The question here is at which pressure the mean nearest-neighbour distance of AlRu (CsCl type) reaches 2.5910 Å, to within 0.0010 Å. We answer it with PBE calculations in VASP 6.6.1. Any answer must be taken from the settings that can actually be run, which are 0, 2.5, 5 and 7.5 GPa.

At 0 GPa, the first value obtained is 2.6009 Å.

As pressure usually brings the atoms closer together, and the result so far is too high, 2.5 GPa is tried next. It yields 2.5906 Å.

This meets the target of 2.5910 Å within the tolerance, so no further runs are needed.